Screening crystals that contain titanium for a target formation energy

Suppose a formation energy of -0.60 eV/atom is required, within 0.07 eV/atom. Which of 8 crystals that contain titanium provides it? We calculate candidates one at a time, using the unnamed plane-wave code with PBEsol.

For each candidate, the mean nearest-neighbour distance from earlier calculations is listed here.

| candidate | mean nearest-neighbour distance (Å) |
|---|---|
| Ti3V2WSi2 (Pm) | 2.58 |
| TiNbAl6 (Cmmm) | 2.69 |
| TiTa2CN2 (P-6m2) | 2.19 |
| HfTi2Nb3C3N3 (Cm) | 2.15 |
| SrLaTi2O6 (I-42m) | 2.08 |
| TiMo3N2 (Imm2) | 2.07 |
| TiNiO3 (R-3) | 1.90 |
| ZrTi2N3 (I4/mmm) | 2.09 |

Among crystals that contain titanium, earlier results show that the formation energy is mostly higher where the mean nearest-neighbour distance is larger. This rule guides the search. Starting with ZrTi2N3, the calculation gives a formation energy of -1.86 eV/atom. To bring the value up, the next candidate has a larger mean nearest-neighbour distance: Ti3V2WSi2 (2.58 Å). It returns -0.20 eV/atom. Too high, then. Next is TiTa2CN2, whose mean nearest-neighbour distance of 2.19 Å is smaller, and it yields -1.07 eV/atom. Here the search ends without a result. By the rule that guided it and the outcome of the three runs, the wanted mean nearest-neighbour distance lies between 2.19 Å and 2.58 Å. Since none of the untried candidates falls in that interval, there is nothing left to compute. The closest value obtained was -0.20 eV/atom, for Ti3V2WSi2.